We looked for the biaxial strain in the (100) plane at which Mo4SeS7 (Cm) has a strain normal to the plane of -0.277 %, to within 0.060 %, using r2SCAN+D3(BJ) in VASP. Runs were only possible at -1.6, -0.8, +0.8 and +1.6 %.

The search began at +1.6 %. The result was -0.607 %.

Because a crystal that is stretched in a plane usually gets thinner across it and the last result was too low, the next setting followed directly: +0.8 %. Its run gave -0.299 %.

The value was within the tolerance, so we stopped after two runs.